I want to find the biaxial strain in the (001) plane at which the density of SiO2 (Ima2) reaches 1.889 g/cm³, within 0.006 g/cm³, using PBEsol calculations in VASP. For this, I am restricted to runs at -1.6, -0.8, 0, +0.8 and +1.6 %.

The first run, at 0 %, gives 1.827 g/cm³. The current value is too low, and stretching a crystal usually lowers its density. That points me to −0.8 %, which came out at 1.859 g/cm³. A straight line through the last two runs reaches the target at about −1.55 %. The nearest setting available is −1.6 %, which gives 1.890 g/cm³. That matches 1.889 g/cm³ within tolerance. Done.